I wanted to know at which pressure the volume per atom of WMoN2 (P-3m1) would come to 9.48 Å³, within 0.02 Å³. This was worked out with AM05 calculations in VASP. Calculations could be done only for the settings 0, 4, 8 and 16 GPa, and no values between or beyond these were available.

The first run, at 0 GPa, gave 9.82 Å³. At this point the value was too high. From physics, pressure lowers the volume per atom. Following this, 8 GPa was run next and gave 9.64 Å³. A straight line through the last two runs reached the target at about 15.1 GPa. The nearest available setting was 16 GPa, which gave 9.47 Å³. This was within the tolerance of the target, so the search ended.